## Finding the biaxial strain in the (11-20) plane that gives ZnO (wurtzite) a chosen band gap

Using FLEUR with PBE, runs at several values of the biaxial strain in the (11-20) plane are made until the band gap of ZnO (wurtzite) is within 0.006 eV of 0.635 eV. Runs are available only at the following settings: -1, 0, +1 and +2 %.

At −1 %, the starting point, the result is 0.749 eV. Since the first value, taken at one end of the available settings, was too high, the remaining candidates all lie on a single side. Next comes +1 %, and it gives 0.693 eV. The direction was right, but the step was too small. At +2 %, further along, the result is 0.635 eV. This result is close enough to the target of 0.635 eV, and the search stops after three runs.